A search among films with (010) faces for a given work function

The work function of 12 films with (010) faces is not yet known. One with 4.48 eV, within 0.06 eV, is wanted. They are calculated one at a time with PBE in VASP 6.6.1.

The table below gives the mean nearest-neighbour distance of each candidate, taken from earlier calculations.

| candidate | crystal structure | film | mean nearest-neighbour distance (Å) |
|---|---|---|---|
| TiMo(010) | – | 12 Å, Ti at the surface | 2.6795 |
| Ba2InBi(010) | Amm2 | 10.6 Å | 3.3600 |
| ZrTiSi2(010) | – | 8 Å, Zr at the surface | 2.6472 |
| TaAl(010) | Cmmm | 6.3 Å | 2.7991 |
| ZrTiSi4(010) | Amm2 | 5.4 Å | 2.5199 |
| Al2CoNi2(010) | Imm2 | 3.5 Å | 2.3902 |
| Ta2NbCN2(010) | Amm2 | 9.2 Å | 2.0585 |
| Si5SnC2(010) | Cm | 7.1 Å | 2.0130 |
| Ni3P2Cl2(010) | C2/m | 7.9 Å | 2.1937 |
| InAlSb2(010) | Cm | 5.7 Å | 2.9089 |
| Ta3WO8(010) | Cmmm | 10.6 Å | 1.9867 |
| TiAl6W(010) | C2/m | 7.6 Å | 2.6654 |

In films with (010) faces, mean nearest-neighbour distance and work function mostly move in opposite directions, according to earlier results. So a larger mean nearest-neighbour distance points to a smaller work function. This guides the choice.

The first candidate is Ni3P2Cl2(010). Its work function comes out at 5.45 eV.

The result is above the target, so a crystal with a larger mean nearest-neighbour distance comes next. This is TaAl(010), with 2.7991 Å. Its result is 4.07 eV.

A straight line through the last two results reaches the target at a mean nearest-neighbour distance near 2.6192 Å. The closest candidate still left is ZrTiSi2(010) (2.6472 Å), which gives 3.29 eV.

The result for ZrTiSi2(010) moved away from the target, against the rule of thumb. So the mean nearest-neighbour distance is not all that counts. The search goes on. Since the value falls short, we chose Al2CoNi2(010), with a smaller mean nearest-neighbour distance of 2.3902 Å, and obtained 4.46 eV.

This is the crystal that was sought. The search ends.